Out of 14 crystals of three elements, the goal is one with a mean nearest-neighbour distance of 2.67 Å, within 0.04 Å. Candidates are calculated one after another with MACE-MPA-0 in MACE.

Here are the candidates with their mean atomic mass, which is known beforehand.

| candidate | structure | mean atomic mass (u) |
|---|---|---|
| CaYMg4 | F-43m | 38 |
| YMgGe | Cmcm | 62 |
| HfTiSe4 | R-3m | 90 |
| NaTaN2 | R-3m | 58 |
| MnNi6Pt | Fm-3m | 75 |
| Ag2PbTe3 | Cc | 134 |
| LiRhO2 | Fd-3m | 35 |
| GaB3Sb4 | P-43m | 74 |
| YAl3O6 | Cm | 27 |
| YGa3N4 | Cmmm | 44 |
| Nb2Co3Ir3 | P-4m2 | 117 |
| Mg4ZnO5 | C2/m | 24 |
| CoPtB2 | Pmn2_1 | 69 |
| Al3P2N | Pm | 26 |

Among crystals of three elements, a higher mean atomic mass has mostly gone together with a larger mean nearest-neighbour distance in earlier results, and we can use that to pick candidates.

1. For Al3P2N, the first one tried, the mean nearest-neighbour distance is 2.11 Å.
2. We are below the target, so I chose MnNi6Pt, which has a higher mean atomic mass (75 u). The calculation gives 2.56 Å.
3. A straight line through the last two results puts the target at a mean atomic mass of about 87 u. Of the remaining candidates, HfTiSe4 comes nearest (90 u), and it gives 2.65 Å.

So this crystal is the one, found after three runs.